Matching a chosen density of states near the Fermi level within films with (11-20) faces

Of 14 films with (11-20) faces, one is sought whose density of states near the Fermi level is 0.883 states/eV per atom, within 0.050 states/eV per atom. Runs use PBE in VASP 6.6.1, one candidate after another. The mean nearest-neighbour distance of every candidate is already known from earlier calculations. The values are these.

```
candidate       crystal structure                    film  mean nearest-neighbour distance (Å)
Al3PtIr(11-20)               P3m1                   8.4 Å                               2.5057
TiAl(11-20)               WC type                  10.1 Å                               2.7511
MgHf(11-20)               WC type                   6.1 Å                               2.9324
MgB2(11-20)                P6/mmm                   7.7 Å                               1.9293
NiCu(11-20)                  R-3m                   7.5 Å                               2.4318
PdBi(11-20)             NiAs type                  13.0 Å                               2.8179
FeNi2Pt(11-20)              P-6m2                   5.3 Å                               2.4661
Si3C(11-20)                   R3m                   5.1 Å                               1.9860
CoIr(11-20)                  R-3m                   8.0 Å                               2.5081
Al3NiPt(11-20)               P3m1                   4.1 Å                               2.4928
GeSn(11-20)             NiAs type                   8.2 Å                               2.8276
TiTaSi2(11-20)               R-3m                   7.2 Å                               2.5133
Ti2CN(11-20)                 R-3m                   7.6 Å                               2.0610
Ti2Nb(11-20)                    –  9 Å, Nb at the surface                               2.7707
```

Earlier results suggest a rule for films with (11-20) faces. Those with a larger mean nearest-neighbour distance mostly show a higher density of states near the Fermi level, and the next candidate is picked accordingly. The search starts with TiTaSi2(11-20), whose density of states near the Fermi level comes out at 0.787 states/eV per atom. Too low. The next candidate should have a larger mean nearest-neighbour distance, so Ti2Nb(11-20) (2.7707 Å) is tried. It gives 1.627 states/eV per atom. Since the value is too high, TiAl(11-20) is chosen for its smaller mean nearest-neighbour distance of 2.7511 Å. Its result is 0.849 states/eV per atom. TiAl(11-20) meets the target with 0.849 states/eV per atom, after three runs.